# On the choice of biaxial strain in the (11-20) plane that gives In2O3 (R-3c) a desired band gap

For In2O3 (R-3c), the aim is to find the biaxial strain in the (11-20) plane at which the band gap comes to 1.861 eV within 0.009 eV. Calculations with r2SCAN, carried out in the unnamed plane-wave code, settle the matter. Runs are possible at no settings other than -1.5, -0.75, 0, +0.75 and +1.5 %, so the question can be answered only to within the spacing of this set.

At 0 %, the starting point, the result is 1.798 eV. The value so far lies below the target, but one run alone does not reveal the direction in which to move, so a second is made at +1.5 %, giving 1.690 eV.

A linear estimate from the last two results places the target at about -0.87 %, so the next run is made at -0.75 %, the closest setting available, and gives 1.838 eV. Moving on in the same direction, as the last step did not go far enough, we reach -1.5 %, where the calculation gives 1.867 eV. This meets the target 1.861 eV within the tolerance, which concludes the search after four runs.